The question considered here is which of 9 crystals that contain sodium has an effective hole mass of 1.01 mₑ, within 0.04 mₑ. The effective hole mass is calculated for one candidate at a time with PBEsol in FLEUR MaX-R8.1. Before these calculations, the structures were relaxed with a different method, PBE.

The band gap of each candidate, known from earlier calculations, is listed in the table below.

```
candidate	band gap (eV)
NaAgTe (P4/nmm)	0.33
NaLiSiH6 (F-43m)	1.30
NaCl (CsCl type)	3.84
NaLuO2 (R-3m)	3.46
NaF (CsCl type)	5.55
NaBiTeSe (P3m1)	1.15
NaI (CsCl type)	2.19
NaBr (CsCl type)	2.80
Na2LaLuO4 (I-4m2)	3.23
```

The selection is guided by a trend found earlier for crystals that contain sodium: those with a larger band gap tend to have a larger effective hole mass. The first calculation concerns NaCl, and the result is 1.28 mₑ. A smaller band gap is called for, as the last value was too high. For Na2LaLuO4, with a band gap of 3.23 eV, the calculation gives 1.02 mₑ. The search thus ends with this crystal, whose value matches the target of 1.01 mₑ within the tolerance.